The effective hole mass of crystals of space group I2_12_12_1 that contain sulfur: a screening for a specified value

From a set of 10 crystals of space group I2_12_12_1 that contain sulfur, a crystal with an effective hole mass of 0.51 mₑ, within 0.01 mₑ, is to be found. For this, PBEsol calculations in VASP 6.6.1 are carried out on one candidate after another.

The band gap of each candidate is known from earlier calculations and is listed below.

```
candidate  band gap (eV)
AlCuTeS            0.715
SnSeS              1.358
Cd2SeS             0.704
AlAgTeS            0.950
NaInTeS            1.555
LiGaSeS            2.554
GaAgSeS            0.637
TiSeS              0.957
CuBSeS             1.508
MgCdSeS            1.712
```

The choice of the next candidate is guided by earlier results for crystals of space group I2_12_12_1 that contain sulfur, in which a larger band gap is mostly accompanied by a larger effective hole mass.

The first crystal taken up is Cd2SeS, and its effective hole mass is found to be 0.20 mₑ. To bring the result up, a candidate with a larger band gap is needed. The next calculation is for MgCdSeS, with a band gap of 1.712 eV, and gives 0.44 mₑ. The result lies below the target. Moving to a larger band gap, the next candidate is LiGaSeS (2.554 eV), which gives 0.51 mₑ. This crystal is therefore the one sought, and the search ends here.